Calculations with PBEsol in VASP are made for one candidate at a time to find which of 15 crystals that contain scandium has a volume per atom of 17.41 Å³ to within 0.40 Å³.

Values of mean atomic mass, available for all candidates, are given in the following table.

```
candidate   structure  mean atomic mass (u)
Sc4Cu3AgO8       R-3m                    38
YSc2In2N5        Immm                    48
ScAl3Ga2N6       P3m1                    29
ScInN2         Pna2_1                    47
YScV2Si4S4       I4mm                    40
ScTiO3           R-3c                    28
Sc6AlInN8          P2                    33
ScZr3S4         Pm-3m                    56
Sc2CoPb        P4/mmm                    89
Sc2Al2InN5     I4/mmm                    33
Sc5Al2As7        C2/m                    57
ScGaSi2O7          C2                    26
ScBN2             R3m                    21
ScTiAl2O6          R3                    24
ScH2         fluorite                    16
```

Among crystals that contain scandium, a higher mean atomic mass has mostly gone with a larger volume per atom in earlier results, and the search uses this to choose the next candidate.

The first candidate is ScGaSi2O7. Its volume per atom comes out as 10.88 Å³. The value falls short of the target. Next is Sc5Al2As7, which has a higher mean atomic mass (57 u). Result: 19.51 Å³. By a linear estimate the target corresponds to a mean atomic mass of about 49 u. The nearest remaining candidate, YSc2In2N5 (48 u), gives 12.41 Å³. The last two results, joined by a straight line, point to a mean atomic mass of roughly 54 u. Next: ScZr3S4 (56 u), result 17.23 Å³. That matches the target of 17.41 Å³, so this crystal is the one sought. The search is complete after four runs.